### Selecting from crystals that contain cadmium a crystal with a chosen effective hole mass

Which of 11 crystals that contain cadmium reaches an effective hole mass of 1.299 mₑ, within 0.040 mₑ, is settled by calculation. With r2SCAN in VASP, the candidates are treated one at a time. For each candidate, the minimum direct gap is already known from previous calculations, and the table below gathers them.

```
candidate,minimum direct gap (eV)
Cd2TeSe (Cm),0.9
Mg2BeCd2HgTe6 (Pm),1.5
MgZnCd2Te4 (Cm),1.6
Cd2HgSeS2 (Cm),0.7
Cd5Te4Se (Imm2),1.0
CsKCdSe2 (P-4m2),1.5
MgCdO2 (Pmmn),2.2
CaCdHg6S8 (P-42m),0.5
Zn2CdO3 (Cmc2_1),0.7
ZnCdTe2 (R3m),1.2
CdCu2SnS4 (I-42m),0.3
```

In earlier results for crystals that contain cadmium, the crystals whose minimum direct gap is larger mostly have an effective hole mass that is larger. This trend guides the choice.

First we calculate Cd2HgSeS2, which gives 0.202 mₑ.

Since the value is too low, the next candidate is MgCdO2, with a larger minimum direct gap of 2.2 eV. Its result is 1.287 mₑ.

MgCdO2 meets the target with 1.287 mₑ, after two runs.